This section determines the shear strain between [1-100] and [11-20] required for Ti2CoNiO6 (R3) to reach a mean nearest-neighbour distance of 1.9123 Å within 0.0004 Å. All runs were performed in VASP at the PBE level. Of all conceivable settings, runs are possible only at 0, +2.25, +4.5 and +6.75 %.

The search was started at 0 %, where a value of 1.9186 Å was obtained. The first run was made at the extreme end of the available settings, and its result was too high. Only settings on one side therefore remain, and +4.5 % was taken next. It gave 1.9124 Å. The target of 1.9123 Å is thereby met within the tolerance, and the search was stopped.